Which of 10 crystals of space group P-62m has a band gap of 0.76 eV, to within 0.05 eV? To answer this, candidates are calculated one after another with LDA in GPAW 26.7.0. Known values of the mean atomic mass are listed for each candidate in the table below.

<table>
<tr><th>candidate</th><th>mean atomic mass (u)</th></tr>
<tr><td>K5TeCl3</td><td>48</td></tr>
<tr><td>Mn3Pd3SiGe2</td><td>73</td></tr>
<tr><td>NaCaP</td><td>31</td></tr>
<tr><td>Pd2Ge</td><td>95</td></tr>
<tr><td>K5SCl3</td><td>37</td></tr>
<tr><td>CaLiP</td><td>26</td></tr>
<tr><td>YAlNi</td><td>58</td></tr>
<tr><td>K5SeCl3</td><td>42</td></tr>
<tr><td>NbCoSi</td><td>60</td></tr>
<tr><td>LiGaNi</td><td>45</td></tr>
</table>

For crystals of space group P-62m, earlier results indicate that the band gap is mostly smaller where the mean atomic mass is higher. This trend is used to choose the next candidate. K5TeCl3 is calculated first. Its band gap is 0.37 eV. This is too low, so a crystal with a lower mean atomic mass is taken next. The choice is NaCaP, with a mean atomic mass of 31 u, and it gives 1.26 eV. A linear estimate from the two latest results gives a mean atomic mass of approximately 41 u. Of the candidates not yet calculated, K5SeCl3 lies nearest at 42 u, and it yields 0.58 eV. A linear estimate from the last two results places the target near a mean atomic mass of 39 u. The nearest remaining candidate is K5SCl3, with 37 u, which yields 0.75 eV. Accordingly, this is the crystal sought, and the search is concluded.